Which of the crystals of space group P2_1/m reaches the target maximum zone-centre phonon frequency without LO shift

Among 9 crystals of space group P2_1/m, we look for a maximum zone-centre phonon frequency without LO shift of 392.5 cm⁻¹, within 9.0 cm⁻¹, and run PET-OMat-S in UPET 0.3.1 on one candidate at a time.

Previous calculations supply the bulk modulus for each candidate, listed here.

| candidate | bulk modulus (GPa) |
|---|---|
| ZrNbSi2 | 160.3 |
| TlGeI3 | 8.4 |
| NiPdSn2 | 87.8 |
| Ti2NiRuSi2 | 175.1 |
| ZrHfRuN3 | 232.3 |
| TiTaCo2Si2 | 197.1 |
| HfNiSiGe | 127.8 |
| NiRuSiGe | 163.3 |
| PdPtSi2 | 157.1 |

Earlier work on crystals of space group P2_1/m shows the maximum zone-centre phonon frequency without LO shift mostly rising together with the bulk modulus, so candidates with a higher bulk modulus are expected to have a higher maximum zone-centre phonon frequency without LO shift.

1. We begin with TlGeI3, which gives 138.4 cm⁻¹.
2. Too low. The next candidate, PdPtSi2, has a higher bulk modulus (157.1 GPa) and yields 386.3 cm⁻¹.

With this result the search finds its crystal and stops after two runs.